### Tuning the lattice parameter a of MgZn2CdO4 (Pm) by share of O replaced by F

For MgZn2CdO4 (Pm), which share of O replaced by F gives a lattice parameter a of 4.685 Å, within 0.020 Å? Each run is a revPBE+D3 calculation in SIESTA. Runs can be made only at 0, 6.25, 12.5 and 25 %. Settings in between cannot be run.

Start at 12.5 %. Result: 4.784 Å. A second run is needed to find the direction, since the value is too high. At 25 % it gives 4.982 Å. The last two runs define a straight line. It hits the target near 6.2 %. The run at 6.25 %, the nearest setting, gives 4.741 Å. By a linear estimate the target lies near 1.9 %. The nearest setting available is 0 %. Result: 4.681 Å. The tolerance is met. The search stops here.